We have been determining, by calculation with mBJ in VASP 6.6.1, which strain along [100] under uniaxial stress gives AlH3 (Pnnm) a minimum direct gap of 5.300 eV to within 0.003 eV. All calculations start from structures that had previously been relaxed with PBEsol. The set of settings we were able to run comprises -1, 0, +1 and +2 % and nothing else.

At +2 %, the first calculation returned 5.243 eV. Since the first result was too low and had come from a setting at the edge of the range, every remaining candidate lay on a single side of it. The search moved to 0 %, and this run gave 5.306 eV. The results at 0 % and +2 % lie on either side of the target, so we continued at +1 %, between them, obtaining 5.290 eV. With the neighbouring settings 0 % and +1 % bracketing the target of 5.300 eV but neither result within the tolerance, the search concluded without success. Of the two, 0 % came nearest, at 5.306 eV. Linear interpolation between them gives an estimate of about +0.4 %.